Among 12 crystals of space group P6_3/mmc, one is sought whose maximum zone-centre phonon frequency without LO shift lies within 20.0 cm⁻¹ of 646.2 cm⁻¹. The maximum zone-centre phonon frequency without LO shift is obtained candidate by candidate from PET-OMat-S calculations in UPET. Values of the volume per atom from earlier calculations are given for each candidate in the table below.

```
candidate  volume per atom (Å³)
PrCdAu                     24.6
Sc2BiP                     22.5
SrIrAs                     23.9
Ac3Si                      34.2
Nb2PbC                     16.7
MnAgO2                     13.0
BaPtS3                     24.5
HfAg3                      18.9
Sc2GaFe3                   14.8
CsCuI3                     38.8
LuIn3C3                    16.3
TaW2C2                     12.7
```

For crystals of space group P6_3/mmc, earlier calculations indicate that the maximum zone-centre phonon frequency without LO shift is mostly lower where the volume per atom is larger. The selection of candidates follows this trend. LuIn3C3 is taken first. Its maximum zone-centre phonon frequency without LO shift is 574.4 cm⁻¹. With the result below the target, MnAgO2 follows, having a volume per atom of 13.0 Å³, which is smaller. Its result is 554.1 cm⁻¹. Against expectation, the result for MnAgO2 is further off, and the volume per atom alone cannot be relied upon. With the result below the target, TaW2C2 follows, having a volume per atom of 12.7 Å³, which is smaller. Its result is 659.6 cm⁻¹. As the value meets the target of 646.2 cm⁻¹ within the tolerance, the search ends with this crystal.